At which shear strain between [100] and [001] does the mean nearest-neighbour distance of Si4SnC5 (I-4m2) come to 1.925 Å, within a tolerance of 0.001 Å? Calculations with GFN1-xTB, carried out in tblite 0.8.0, are used to answer this. Runs were possible at 0, +1.8, +3.6 and +5.4 % only, and the discussion below is confined to these settings.

The first calculation, at 0 %, gives 1.937 Å.

With the initial run placed at the end of the range and its result lying above the target, every remaining candidate setting lies on a single side. Of these, +3.6 % is taken next, and it gives 1.929 Å.

A linear estimate based on the last two runs places the target near +5.4 %. The closest setting that can be used is +5.4 %, and there the result is 1.925 Å.

With this result, the target of 1.925 Å is met within the tolerance, and the search concludes after three runs.